The aim is to find the pressure that brings the c-axis phonon-limited resistivity at 300 K of Sc (hcp) to 24.09 μΩ cm, with a tolerance of 0.08 μΩ cm. Runs were done with PBEsol in the unnamed plane-wave code. Calculations can be carried out at 0, 1.5, 3 and 4.5 GPa only.

At 4.5 GPa, a value of 23.22 μΩ cm is obtained. The first run was made at an extreme of the available settings, and its result was too low. Only settings on one side therefore remain, so 3 GPa was tried next. This gave 23.61 μΩ cm.

A linear estimate from the last two runs puts the target at about 1.2 GPa. The closest setting available, 1.5 GPa, was used and gives 24.12 μΩ cm. This falls within the tolerance, so the search is complete after three runs.

A summary of all runs, in the order of execution, is given here.

| pressure (GPa) | c-axis phonon-limited resistivity at 300 K (μΩ cm) |
|---|---|
| 4.5 | 23.22 |
| 3 | 23.61 |
| 1.5 | 24.12 |